The target is a minimum direct gap of 3.426 eV within 0.070 eV. Candidates are 15 crystals that contain zinc, calculated successively with PBEsol in VASP 6.6.1. Previously calculated mean nearest-neighbour distances of the candidates are given below.

| candidate | structure | mean nearest-neighbour distance (Å) |
|---|---|---|
| La2ZnSnO6 | Fm-3m | 2.1605 |
| Zn6TeSe3S2 | Pm | 2.3851 |
| MgZnCo4O8 | F-43m | 1.9077 |
| ZnCd3Se4 | P2_1 | 2.5368 |
| ZnAlGaSe4 | I-4 | 2.4164 |
| Zn4Te3Se | P-43m | 2.5354 |
| Mg5Zn2Se7 | Immm | 2.6834 |
| Zn6BeHgS8 | P3m1 | 2.2890 |
| Mg2ZnCd4Se7 | R3m | 2.5663 |
| TiZnGaIr | F-43m | 2.6412 |
| MgZn2S3 | P3m1 | 2.3371 |
| ZnHg2PbS4 | R3m | 2.5005 |
| LuZnAgP2 | P3m1 | 2.5252 |
| Sc2Zn3O6 | R3m | 1.9808 |
| ZrZn2SiO6 | R3 | 1.8636 |

For crystals that contain zinc, earlier results link a larger mean nearest-neighbour distance mostly to a smaller minimum direct gap. This guides the selection.

The calculation begins with La2ZnSnO6 and yields 1.958 eV.

This is too low, so a crystal with a smaller mean nearest-neighbour distance follows: ZrZn2SiO6 (1.8636 Å), giving 3.472 eV.

This crystal fulfils the requirement, and the search is complete after two runs.